## Locating the strain along [100] under uniaxial stress at which PbTiO3 (P4mm) attains a target volume per atom

Calculations with PBEsol (VASP) are used to find the strain along [100] under uniaxial stress that brings the volume per atom of PbTiO3 (P4mm) to 12.89 Å³, within 0.02 Å³. Calculations are available only at the following settings: -3.6, -2.4, -1.2 and 0 %.

The first run, at 0 %, gives 12.59 Å³. With the first result, obtained at the end of the range, lying below the target, the remaining candidates all lie on one side. −1.2 % follows and yields 12.71 Å³. The target is not yet reached, though the direction is correct. At −3.6 % the result is 13.01 Å³. A linear fit to the two most recent results places the target near −2.6 %. At −2.4 %, the nearest setting available, the result is 12.88 Å³. As this is within tolerance of the target value, no further runs are needed.